The share of Ni replaced by Pd at which FeNiB2 (Pmn2_1) reaches a given volume per atom

The runs below search for the share of Ni replaced by Pd that gives FeNiB2 (Pmn2_1) a volume per atom of 7.9 Å³, allowing 0.1 Å³ either way. They were done with PBE in the unnamed code. The settings covered by the runs are 0, 25, 75 and 100 %. No other settings can be checked with this data.

At 25 %, the first calculation gives 8.2 Å³.

Too high so far. A second point is needed to find the direction, and the run at 0 % gives 7.9 Å³.

This is within the tolerance, and the search ends after two runs.